## Tuning the band gap of GaAs (zinc blende) by strain along [110] under uniaxial stress

The aim is to find the strain along [110] under uniaxial stress at which the band gap of GaAs (zinc blende) reaches 0.901 eV, within 0.010 eV. Calculations with mBJ in VASP 6.6.1 are used to answer this. The crystal structures were relaxed beforehand with PBE. Because the runs were restricted to 0, +1, +2 and +3 %, intermediate settings are not considered here.

At 0 %, the initial calculation yields 1.135 eV.

Because the opening run at the extreme end of the range already produced a value above the target, the search could move in one direction only. At +2 % the result was 0.979 eV.

A linear estimate based on the last two results gives about +3.0 %. At +3 %, the nearest available setting, the value is 0.902 eV.

Since the target of 0.901 eV is met within the tolerance, the search stops here.